For ZnAlCu12Bi2 (P-6m2), the volume per atom depends on the strain along [11-20] under uniaxial stress. Runs with PET-MAD-S 1.6 in UPET 0.3.1 are used to find where it equals 13.889 Å³, within 0.006 Å³. Only the settings -2.4, -1.6, -0.8 and 0 % can be computed.

We begin at 0 %. The result is 13.963 Å³. At this stage the value is too high. Because stretching a crystal usually gives it more volume, the search moves to -0.8 %. The result is 13.935 Å³.

The last two runs define a straight line. It meets the target at roughly -2.11 %, so the next run is at -2.4 %. The value is 13.875 Å³. The target lies between the results at -2.4 % and -0.8 %. The next run is therefore at -1.6 %, between the two, and gives 13.906 Å³. The settings -2.4 % and -1.6 % are neighbours in the list of those available. The target of 13.889 Å³ lies between their results. Neither result falls within the tolerance. The closer of the two is -2.4 %, with 13.875 Å³. A straight line between the two results reaches the target at about -2.04 %.